Which of 11 crystals that contain phosphorus has a minimum direct gap of 1.5 eV, within 0.1 eV? To find out, the minimum direct gap is calculated with vdW-DF-C09 in SIESTA for one candidate at a time. The crystal structures used here had been relaxed beforehand with PBEsol.

For every candidate we already know the mean atomic mass, as given in the following table.

```
candidate,structure,mean atomic mass (u)
Al2Ga4SbP5,Cm,50.8
Al3In5AsP7,Cm,59.2
AlBP2,R3m,24.9
AlIn3As2P2,Cm,72.9
AlBP2,P-4m2,24.9
Al2Ga2P3Cl3,C2,39.3
Bi4PClO4,C2/m,96.6
Al3Ga2AsP4,R3m,41.9
AlInP2,R3m,50.9
GaIn2AsP2,Imm2,72.7
B6P,R-3m,13.7
```

Among crystals that contain phosphorus, a higher mean atomic mass mostly goes with a smaller minimum direct gap, as earlier results show. This tells us which candidates to try first.

1. Starting with Al2Ga2P3Cl3, we obtain a minimum direct gap of 1.3 eV.
2. Since the value is too low, we choose AlBP2 (R3m), which has a lower mean atomic mass of 24.9 u. The calculation yields 1.5 eV.

With 1.5 eV, AlBP2 (R3m) lies within the tolerance, and the search ends after two runs.